The search looks among 15 crystals that contain antimony for one with a formation energy of -0.44 eV/atom, within 0.05 eV/atom. Candidates are calculated one by one with LAK in VASP. The candidates and their known mean atomic masses are:

\begin{tabular}{lrr}
\hline
candidate & structure & mean atomic mass (u) \\
\hline
Al3GaSbAs3 & Ima2 & 62.15 \\
Al2SbAs & P-4m2 & 62.66 \\
AlGaIn2Sb3As & Amm2 & 95.82 \\
SbO2 & I4\_1/amd & 51.25 \\
Al3SbN2 & P3m1 & 38.45 \\
AlIn4Sb5 & R3m & 109.51 \\
WSb2 & Pa-3 & 142.45 \\
TaPbSbO6 & F-43m & 67.32 \\
PtSb & rock salt & 158.42 \\
Y3Sc3FeSb2 & Amm2 & 77.88 \\
Ca3SbN & Pm-3m & 51.20 \\
AlInSbAs & R3m & 84.62 \\
Y3Sc3FeSbP & Pm & 67.80 \\
InSb & wurtzite & 118.29 \\
In4Sb3N & P-43m & 104.82 \\
\hline
\end{tabular}

Among crystals that contain antimony, a higher mean atomic mass has mostly gone with a higher formation energy in earlier results. The search uses this to pick the next candidate. First, WSb2 is calculated: 0.95 eV/atom. Too high, so the search moves to a lower mean atomic mass. Y3Sc3FeSbP, with 67.80 u, gives -0.50 eV/atom. Too low, so the search moves to a higher mean atomic mass. AlInSbAs, with 84.62 u, gives -0.38 eV/atom. Linear estimation places the target at a mean atomic mass near 76.21 u. Among the candidates left, Y3Sc3FeSb2 lies nearest, at 77.88 u, and its result is -0.44 eV/atom. This crystal meets the target of -0.44 eV/atom, so the search stops here.